The aim is to find the biaxial strain in the (001) plane at which Zr5Hf5Pt6 (Amm2) has a volume per atom of 19.79 Å³, to within 0.01 Å³. Calculations were performed with PET-MAD-S 1.6 using UPET. The search is restricted to the computed settings, namely 0, +0.5, +1 and +1.5 %.

Starting at 0 %, the value obtained is 19.56 Å³. As stretching a crystal usually gives it more volume, and the value obtained so far was too low, the search continued with +0.5 %. The result was 19.63 Å³. A straight line through the last two runs reaches the target at about +1.64 %. The nearest available setting is +1.5 %, which gives 19.80 Å³. As the result falls within the tolerance, the search is complete.

The table below summarises the runs described above, listed in the sequence in which they were made.

| strain (%) | volume per atom (Å³) |
|---|---|
| 0 | 19.56 |
| 0.5 | 19.63 |
| 1.5 | 19.80 |